In this part we want to find which of 10 boron-doped crystals has a change in volume per atom of 0.88 %, within 0.20 %. The change in volume per atom is calculated for one candidate at a time with GFN1-xTB in tblite 0.8.0. We start from the distances to the site's neighbours of the candidates, which were calculated before:

```
candidate  crystal structure                                                               defect  mean distance to neighbours (Å)
Si2Ge5Sn                P3m1                                            B-doped, cell of 32 atoms                             2.20
Ti5WC6                  C2/m                                            B-doped, cell of 36 atoms                             2.17
TiC                rock salt                                            B-doped, cell of 54 atoms                             2.18
Si3Ge7                   R3m                                            B-doped, cell of 30 atoms                             2.21
Si5Sn                  P-3m1                                            B-doped, cell of 36 atoms                             2.21
Si4PbC5                 P3m1                                            B-doped, cell of 30 atoms                             2.03
Ge3Sn                    R3m                                            B-doped, cell of 28 atoms                             2.22
SiC                   P6_3mc  B-doped, −1.6% biaxial strain in the (0001) plane, cell of 32 atoms                             1.98
Si4Ge7Sn                P3m1                                            B-doped, cell of 36 atoms                             2.20
Ti4CN3                P4/mmm                                            B-doped, cell of 32 atoms                             2.14
```

For boron-doped crystals, a larger distance to the site's neighbours usually goes along with a smaller change in volume per atom, based on earlier results. This helped us choose the next candidate.

1. We started with B-doped Si3Ge7, which gives -2.94 %.
2. This is lower than we want, so we went to B-doped Si4PbC5, whose distance to the site's neighbours of 2.03 Å is smaller. We get 1.32 %.
3. This is higher than we want, so we went to B-doped Ti5WC6, whose distance to the site's neighbours of 2.17 Å is larger. We get 0.90 %.

So this is the crystal we were looking for.